Using SevenNet-0 in SevenNet, I look for the share of Ba replaced by Ca at which BaTiO3 (cubic perovskite) reaches a mean nearest-neighbour distance of 2.122 Å, within 0.004 Å. The settings I can compute are limited to 0, 25, 50, 75 and 100 %.

The first run, at 0 %, gives 2.185 Å.

My first run used the setting at one end of the range, and its result came out too high. That leaves only settings on one side, so I ran 50 % next, which gives 2.141 Å.

Fitting a straight line to the last two runs, I expect the target near 72 %. The run at 75 %, the nearest option, gives 2.122 Å.

It matches the target of 2.122 Å within the tolerance. Search complete.